A crystal with a mean nearest-neighbour distance of 2.511 Å, within 0.050 Å, was sought among 14 crystals that contain strontium. The mean nearest-neighbour distance was calculated for one candidate after another with HSE06 in the unnamed code. The candidates are listed below together with their mean atomic mass, known from before.

| candidate | structure | mean atomic mass (u) |
|---|---|---|
| Sr2CaRuO6 | I4/m | 41.24 |
| SrCaGe2O6 | Pmma | 36.90 |
| SrCuSeF | P4/nmm | 62.28 |
| SrAuGe3 | I4mm | 100.50 |
| Ba2SrRuO6 | R-3 | 55.93 |
| SrCoGe2O6 | C2/c | 38.78 |
| Sr3PbO4 | Pm-3m | 66.76 |
| Sr2AgPt | R3m | 119.55 |
| SrW2O6 | C2/m | 61.25 |
| SrAlGaS4 | P4/nbm | 44.65 |
| Sr2HgPt | R3m | 142.73 |
| Sr2CdPt | R3m | 120.68 |
| Sr3CaO4 | Pm-3m | 45.87 |
| SrGeF6 | Fm-3m | 34.28 |

For crystals that contain strontium, a higher mean atomic mass has been found in earlier results to go mostly with a larger mean nearest-neighbour distance. The choice was guided by this.

For Sr2CdPt, the first candidate, the mean nearest-neighbour distance came out as 3.023 Å.

Too high a result was obtained, and the next candidate, SrCuSeF, was picked for its lower mean atomic mass of 62.28 u. Its result is 2.506 Å.

With this value the target of 2.511 Å is reached within the tolerance, and this crystal was taken as the answer after two runs.